For Ti2MnOs (Heusler), the mean nearest-neighbour distance is to be brought to 2.599 Å within 0.001 Å by choosing the pressure. Runs use SCAN in VASP. The choice is restricted to 0, 1.5, 3, 4.5 and 6 GPa.

The search begins at 0 GPa, which gives 2.615 Å. The value so far is too high. Since pressure usually brings the atoms closer together, the next setting is 1.5 GPa, on the side this points to. It gives 2.610 Å. A straight line through the two latest points meets the target at roughly 4.8 GPa. Next is 4.5 GPa, the nearest available, giving 2.599 Å. That meets the target of 2.599 Å within the tolerance, so no further runs are needed.